## On the thickness of a film with (110) faces required for a chosen electron affinity in GaP (zinc blende)

At which thickness of a film with (110) faces does the electron affinity of GaP (zinc blende) reach 4.03 eV, within 0.02 eV? Calculations with PBEsol in SIESTA are used to find out. Prior to the calculations, each structure was relaxed using PBE. Runs can be performed at 3.9, 7.8, 11.7 and 15.6 Å and at no other settings.

A first calculation at 3.9 Å yields 3.60 eV.
A value too low at the extreme setting leaves settings on one side only. Of these, 11.7 Å comes next. Its result is 4.07 eV.
Between 3.9 Å and 11.7 Å the value crosses the target. A run at 7.8 Å, within that interval, gives 4.03 eV.
The target was 4.03 eV. This result is within the tolerance, so no further run is needed.